**ZnO (wurtzite): adjusting the strain along [1-100] under uniaxial stress to set the volume per atom**

Runs with MACE-MPA-0 in MACE were used to locate the strain along [1-100] under uniaxial stress at which the volume per atom of ZnO (wurtzite) equals 12.428 Å³ to within 0.006 Å³. Runs are restricted to the following settings: -1.6, -0.8, 0, +0.8 and +1.6 %.

The first run is at +0.8 % and gives 12.444 Å³. So far the value is too high. The next setting follows from the fact that stretching a crystal usually gives it more volume, which points to −0.8 %. Its result is 12.387 Å³. Linearly, the last two runs point to about +0.35 %. The nearest setting is 0 %, and the calculation there gives 12.416 Å³. Settings 0 % and +0.8 % are neighbours, and their results enclose 12.428 Å³. Neither is close enough. The nearest result is 12.416 Å³, from 0 %. Drawing a straight line between the two, the target would be reached near +0.34 %.